To find out at which strain along [100] under uniaxial stress the uniaxial stress of WMoSe4 (P2_1/m) equals -2.296 GPa to within 0.400 GPa, a series of PBE+D3(BJ) calculations was run in VASP 6.6.1. Only the settings -2.4, -1.2, +1.2 and +2.4 % were available for the runs.

Starting at +1.2 %, the calculation returns 2.203 GPa.

It is known that more stretching needs more tensile stress. As the current value was too high, this pointed towards -2.4 %, and that run returned -4.651 GPa.

The last two runs give a straight line that meets the target at roughly -1.2 %, and the run at the closest available setting, -1.2 %, gives -2.298 GPa.

This is close enough to the target of -2.296 GPa, so the search ended after three runs.